**Finding the strain along [1-100] under uniaxial stress that gives Ti8Al4CN3 (P-3m1) the wanted mean nearest-neighbour distance**

Using r2SCAN in VASP, we search for the strain along [1-100] under uniaxial stress that gives Ti8Al4CN3 (P-3m1) a mean nearest-neighbour distance of 2.263 Å, within 0.001 Å. Calculations were possible only at -3, -2, -1 and 0 %.

Our first run is at 0 %, and it comes out at 2.272 Å. The value so far is too high. Since stretching a crystal usually moves its atoms apart, the next setting should lie on the side that corrects this, so we try -1 %, which gives 2.263 Å. That is close enough to the target of 2.263 Å, and the search stops after two runs.